Calculations with vdW-DF2, performed in SIESTA, are used to locate the strain along [010] under uniaxial stress at which NbCrSe2S2 (P2/m) has a maximum atomic spin moment of 2.659 μB, within 0.005 μB. The geometries were not optimised in these calculations but taken from an earlier relaxation with rev-vdW-DF2. Within this study, a crystal can be computed at -2.4, -1.2, 0, +1.2 and +2.4 % only.

The search begins at -1.2 %, where the result is 2.631 μB. Too low, then, though one run cannot tell which way to adjust. A second run at +1.2 % produces 2.685 μB. On a linear estimate from the last two runs, the target lies near 0.0 %. The nearest setting on offer is 0 %, with a result of 2.657 μB. That is close enough to the target of 2.659 μB, so the search stops after three runs.

All runs mentioned in the preceding account appear in the table below, listed in the order in which they were performed.

```
strain (%)  max. spin moment of an atom (μB)
-1.2                                   2.631
1.2                                    2.685
0                                      2.657
```